Using PBE in SIESTA 5.4.2, we look for the pressure at which the lattice parameter c of SiO2 (P6_3/mmc) equals 8.5858 Å to within 0.0060 Å. For this question the available settings are 0, 2, 4 and 6 GPa. Intermediate values cannot be run.

The first run, at 6 GPa, gives 8.5507 Å.

The result so far is too low, and pressure usually shortens the lattice parameters. On that basis the search continues with 4 GPa, which returns 8.5889 Å.

Since this is within the tolerance, we stop here.

Interpolation between the runs puts exactly 8.5858 Å at roughly 4.16 GPa.